One candidate at a time, r2SCAN calculations in the unnamed plane-wave code are used to find which of 11 crystals of space group P3m1 that contain sulfur reaches an effective hole mass of 0.366 mₑ, to within 0.010 mₑ. For reference, the minimum direct gap of each candidate, known from previous calculations, is tabulated here.

```
candidate    minimum direct gap (eV)
Zn5CdTe5S                      0.667
Mg3TeS2                        1.938
Zn3PbS4                        1.500
Zn4Te2SeS                      0.965
Cd6Te3Se2S                     0.574
Cd5HgSe3S3                     0.604
MgZn2CdS4                      2.193
MgZn5Se2S4                     2.225
Pb4TeSe2S                      1.359
Ca2CdHgS4                      1.208
Zn3Cd3Se2S4                    1.664
```

Earlier results for crystals of space group P3m1 that contain sulfur show that those with a larger minimum direct gap mostly have a larger effective hole mass. This trend, which holds for crystals of space group P3m1 that contain sulfur, was used to guide the choice.

For Zn3PbS4, taken first, the effective hole mass is found to be 0.575 mₑ. To bring the value down, Cd5HgSe3S3 is calculated (minimum direct gap 0.604 eV, smaller): 0.246 mₑ. The target corresponds, by a straight line through the two latest results, to a minimum direct gap of about 0.931 eV. Zn4Te2SeS is closest at 0.965 eV. It gives 0.296 mₑ. A straight line through the last two results puts the target at a minimum direct gap of about 1.470 eV. Of those left, Pb4TeSe2S comes nearest (1.359 eV) and gives 0.504 mₑ. Linear estimate: minimum direct gap about 1.098 eV. The closest remaining candidate is Ca2CdHgS4, at 1.208 eV. Result: 0.400 mₑ. The search was concluded with no match found. A minimum direct gap between 0.965 eV and 1.208 eV is expected for the wanted crystal, based on the results obtained and the rule followed, and the untried candidates were checked against that range without success. Nearest result: Ca2CdHgS4, 0.400 mₑ.